**Identification of a crystal with a specified surface energy among films that contain sulfur**

The following question is considered: which of 12 films that contain sulfur has a surface energy of 0.59 J/m², within 0.01 J/m²? The surface energy is obtained with Stillinger-Weber in LAMMPS 22 Jul 2025, one candidate after another. Earlier calculations provide the mean nearest-neighbour distance for every candidate. These values are collected in the following table.

| candidate | crystal structure | film | mean nearest-neighbour distance (Å) |
|---|---|---|---|
| ZnCd2Se2S(010) | Cm | 8.4 Å | 2.4553 |
| ZnHgSeS(11-20) | R3m | 8.3 Å | 2.4291 |
| Zn3Se2S(100) | Cmc2_1 | 5.9 Å | 2.3930 |
| Zn6Se5S(010) | Cm | 6.0 Å | 2.4158 |
| Zn3CdSe2S2(11-20) | P3m1 | 10.0 Å | 2.4095 |
| Zn2Cd2SeS3(11-20) | R3m | 10.0 Å | 2.4273 |
| ZnS(10-10) | wurtzite | 10.0 Å | 2.3395 |
| Zn5TeSe2S2(100) | I-4m2 | 8.1 Å | 2.4238 |
| Zn5Te2Se2S(11-20) | R3m | 8.3 Å | 2.4657 |
| Cd5Te4S(11-20) | R3m | 9.0 Å | 2.7161 |
| Cd5HgS6(010) | Cm | 12.6 Å | 2.5270 |
| CdHgSeS(11-20) | R3m | 8.4 Å | 2.5500 |

Earlier results for films that contain sulfur show that those with a larger mean nearest-neighbour distance mostly have a lower surface energy. This is used to guide the choice of candidates. As the first candidate, Zn6Se5S(010) is taken. Its surface energy comes out as 0.96 J/m². The value is too high. The next candidate is therefore Cd5Te4S(11-20), whose mean nearest-neighbour distance is larger, at 2.7161 Å, and for which 0.59 J/m² is obtained. This crystal meets the target of 0.59 J/m² within the tolerance and is thus the one that was sought. The search required two runs.